We want to find, among 15 films with (110) faces, one with an ionisation energy of 4.0 eV, give or take 0.2 eV. Candidates are calculated one after another with LDA in VASP. The geometries used here come from an earlier relaxation with r2SCAN. The table below lists the band gap for each candidate, taken from earlier calculations.

| candidate | crystal structure | film | band gap (eV) |
|---|---|---|---|
| AlGa2As3(110) | Cmc2_1 | 11.8 Å | 1.2 |
| CdGeAs2(110) | I-42d | 6.3 Å | 0.5 |
| Li2VO2F(110) | C2/m | 7.9 Å | 0.4 |
| Cs3AlF6(110) | Fm-3m | 13.0 Å | 5.0 |
| SiGeO4(110) | C222_1 | 15.0 Å | 4.2 |
| GaAs(110) | zinc blende | 22.0 Å | 0.6 |
| ZnS(110) | zinc blende | 15.4 Å | 2.1 |
| Ba2MgSO6(110) | Fm-3m | 11.0 Å | 1.2 |
| SnSiO4(110) | C222_1 | 15.4 Å | 2.6 |
| Si3Sn(110) | C2/m | 11.6 Å, H-capped | 1.1 |
| SiO2(110) | rutile | 8.9 Å | 3.6 |
| BSbO4(110) | I4_1/amd | 4.4 Å | 1.5 |
| MgZnO2(110) | P4/mmm | 17.0 Å | 1.4 |
| Cd2TeSe(110) | Pmn2_1 | 8.0 Å | 0.9 |
| HfSnS4(110) | Imma | 10.3 Å | 1.1 |

Earlier results for films with (110) faces show that those with a larger band gap mostly have a higher ionisation energy, which guides the choice.

The first candidate is SiGeO4(110), and its ionisation energy comes out as 8.5 eV. Since the value is too high, a crystal with a smaller band gap comes next. That is Li2VO2F(110), at 0.4 eV, and it yields 3.5 eV. From a straight line through the last two results, the band gap we want is about 0.8 eV. The nearest remaining candidate is Cd2TeSe(110) (0.9 eV), giving 5.6 eV. The linear estimate from the last two results is a band gap of about 0.5 eV. The closest remaining candidate is CdGeAs2(110), at 0.5 eV, which gives 5.4 eV. The search has ended without a match. Going by the results so far and the rule that guided the search, the crystal we are after should have a band gap between 0.4 eV and 0.5 eV, but none of the untried candidates falls in that range. The nearest result was for Li2VO2F(110), at 3.5 eV.